Determination of the biaxial strain in the (100) plane required for a target density in Zn6Ni5Au (Pmmm)

The biaxial strain in the (100) plane at which the density of Zn6Ni5Au (Pmmm) reaches 9.975 g/cm³, within 0.005 g/cm³, was determined from PBEsol calculations performed with VASP. Runs can be performed only at the settings 0, +1, +2 and +3 %, and no intermediate values are accessible.

A value of 10.059 g/cm³ resulted from the initial run at 0 %.

The value obtained so far was too high. Since stretching a crystal usually lowers its density, the search moved to +1 %, which gave 10.012 g/cm³.

The target is reached at about +1.8 % according to a straight line through the last two results. At +2 %, the closest available setting, 9.972 g/cm³ was found.

This is within the tolerance, and the search was therefore ended.